Which of 13 crystals of four elements comes to a Young's modulus of 66.07 GPa, give or take 5.00 GPa? To find out, SevenNet-0+D3(BJ) calculations in SevenNet are run for one candidate at a time.

Earlier calculations have already provided the volume per atom of every candidate, summarised in the table that follows.

```
candidate           volume per atom (Å³)
SrLi3AlTe4 (P-43m)                30.269
HfTiN2Cl2 (Pmm2)                  17.836
HfSnSe2S2 (P2/m)                  23.037
MgZrTa2O8 (Cm)                    12.693
ScGaIn2O6 (R-3)                   11.932
SiGeSn2O8 (I-4)                   10.269
Al3Tl3TeSe5 (Cm)                  28.428
ScAl2Cu3O6 (C2/m)                 10.793
Mg2ZrTi3O10 (Cm)                  12.024
BiSbTe2S (R3m)                    29.769
Mn2Cd2Te3Se (Cm)                  30.933
ZnBe2Cd3Se6 (P1)                  23.169
Zn4SiSnO8 (F-43m)                 10.861
```

Within crystals of four elements, previous results suggest that a larger volume per atom usually comes with a lower Young's modulus, so the volume per atom serves as a guide. Starting with BiSbTe2S, the calculation gives 31.81 GPa. Since the result lies below the target, the next candidate should have a smaller volume per atom. The crystal HfSnSe2S2, with 23.037 Å³, gives 43.31 GPa. The value is too low, which points to a smaller volume per atom. The next choice, HfTiN2Cl2 at 17.836 Å³, yields 65.27 GPa. The value is close enough to the target of 66.07 GPa, so the search ends with this crystal.